This section searches for the share of Cu replaced by Pd that gives Cu3AsP (Pmm2) a density of states near the Fermi level of 0.484 states/eV per atom, with a tolerance of 0.008 states/eV per atom. All runs use LDA, as implemented in Quantum ESPRESSO. All calculations start from structures relaxed with PBEsol. The available settings are limited to 0, 16.7, 66.7, 83.3 and 100 %.

We start at 100 %, which gives 0.651 states/eV per atom. The value from the first run, at the end of the range, is too high. The search therefore continues on the one remaining side with 66.7 %, which yields 0.583 states/eV per atom. A straight line through the last two runs reaches the target at about 18 %. The nearest available setting is 16.7 %, which gives 0.520 states/eV per atom. The last step went in the right direction but not far enough, so the next run is at 0 %. It gives 0.482 states/eV per atom. The target value 0.484 states/eV per atom is reached within the tolerance, which ends the search. An exact value of 0.484 states/eV per atom corresponds, by interpolation between the runs, to about 0.9 %.